## Crystals of space group I-42d screened by minimum optical phonon frequency

This experiment searches 14 crystals of space group I-42d for a minimum optical phonon frequency of 40.30 cm⁻¹, with a tolerance of 2.00 cm⁻¹. The minimum optical phonon frequency of each candidate is obtained separately with PBEsol in the unnamed code.

For each candidate, the mean nearest-neighbour distance is already available from previous calculations, as follows.

| candidate | mean nearest-neighbour distance (Å) |
|---|---|
| Al2GeSe | 2.46 |
| AlAgSe2 | 2.45 |
| CaSiAs2 | 2.49 |
| CdSiP2 | 2.33 |
| AlAuTe2 | 2.66 |
| MgHgTe2 | 2.79 |
| SiSnAs2 | 2.50 |
| MgSnP2 | 2.52 |
| ZnSiAs2 | 2.38 |
| CdSnP2 | 2.53 |
| InAuTe2 | 2.74 |
| In2GeTe | 2.69 |
| CdSnAs2 | 2.63 |
| SiPbAs2 | 2.52 |

Earlier results for crystals of space group I-42d show that those with a larger mean nearest-neighbour distance mostly have a lower minimum optical phonon frequency. This guides the choice of candidates.

The calculation of MgSnP2, as first candidate, yields 80.41 cm⁻¹. The result exceeds the target. The next candidate therefore has a larger mean nearest-neighbour distance: MgHgTe2 (2.79 Å), which gives 25.54 cm⁻¹. The last two results, taken on a straight line, point to a mean nearest-neighbour distance of about 2.72 Å. The next candidate is therefore InAuTe2 (2.74 Å), giving 21.88 cm⁻¹. Deviation from the rule for InAuTe2: result further from target. The mean nearest-neighbour distance is not all that counts. Search continued. Since the value lies below the target, CdSnAs2 is chosen for its smaller mean nearest-neighbour distance of 2.63 Å. Its result is 40.03 cm⁻¹. That identifies the crystal in question, and the search stops here.